The thickness of a hydrogen-capped film with (010) faces at which the minimum direct gap of Si3Sn (Fmm2) reaches 0.69 eV, within 0.06 eV, is sought by calculations with r2SCAN in GPAW. The available settings are limited to 4.8, 9.6, 14.5 and 19.3 Å.

The search is started at 9.6 Å, where 1.17 eV is obtained. This is too high, and one run does not show which way to go, so a second run is made at 19.3 Å. It gives 0.71 eV. The tolerance is met, and the search is concluded after two runs.